Selection of a crystal by transverse speed of sound from crystals that contain antimony

The search concerns 9 crystals that contain antimony, of which one with a transverse speed of sound of 1.9 km/s (within 0.1 km/s) is wanted. Each transverse speed of sound is calculated separately with PBE+D4 in CP2K. The table below gives the mean atomic mass, which is known beforehand for each candidate.

| candidate | mean atomic mass (u) |
|---|---|
| In3SbP2 (P3m1) | 88.03 |
| GaSb (zinc blende) | 95.74 |
| Al3SbAs2 (I-4m2) | 58.76 |
| Al3BSb2As2 (Amm2) | 60.64 |
| In4SbAsP2 (P-4m2) | 89.74 |
| Al2SbP (P-4m2) | 51.67 |
| AlSb (zinc blende) | 74.37 |
| Al3SbAsP (Cm) | 51.43 |
| Al4BiSb3 (P-4m2) | 85.27 |

Among crystals that contain antimony, a lower transverse speed of sound is mostly seen where the mean atomic mass is higher, according to earlier results. This guides the selection. The search starts with Al3SbAs2, giving 3.1 km/s. This is too high, so a crystal with a higher mean atomic mass is taken next: GaSb, with 95.74 u. It gives 2.0 km/s. The crystal sought is thus found after two runs.